Which share of Nb replaced by Ta gives Nb (bcc) a density of 13.08 g/cm³, within 0.40 g/cm³? Runs with PET-OMAD-S in UPET 0.3.1 are used to find it. Runs are available only at 0, 25, 50, 75 and 100 %.

Starting at 0 %, the calculation gives 8.79 g/cm³. The starting setting was the most extreme one available. Its value fell short of the target. Settings on the far side do not exist, so the search moved the other way. With 50 %, the value is 12.91 g/cm³. No further runs are needed. The tolerance is met.